# Screening films with (110) faces for a target electron affinity

Sought is the one among 12 films with (110) faces whose electron affinity equals 2.800 eV within 0.100 eV. Each candidate is calculated in turn with PBEsol using VASP.

Known values of band gap, from earlier calculations, are collected in the table below for all candidates.

```
candidate        crystal structure                     film  band gap (eV)
GaInTl2Se4(110)               P2/m                    6.8 Å          1.249
HfTiO4(110)                 Pmc2_1                    7.1 Å          3.532
B3AsP2(110)                      –  10 Å, As at the surface          0.388
Sc2GaN3(110)                I4/mmm                    8.8 Å          1.043
ZrSiO4(110)               I4_1/amd                    9.4 Å          4.281
BSb(110)               zinc blende                    3.7 Å          0.655
SiGe(110)              zinc blende          3.9 Å, H-capped          2.091
HfTiSe4(110)              I4_1/amd                   12.5 Å          0.760
InSb(110)              zinc blende                   13.8 Å          0.506
RbBr(110)                rock salt                    4.8 Å          4.134
BaZnF4(110)                 Cmc2_1                    8.0 Å          4.482
Sn(110)                    diamond         11.6 Å, H-capped          0.301
```

Among films with (110) faces, a larger band gap has mostly gone with a smaller electron affinity in earlier results, and the search uses this as a guide.

A first calculation, for InSb(110), yields an electron affinity of 4.029 eV. Too high. Moving to a larger band gap, the next choice is SiGe(110) (2.091 eV), which yields 2.868 eV. With this crystal found, the search is complete after two runs.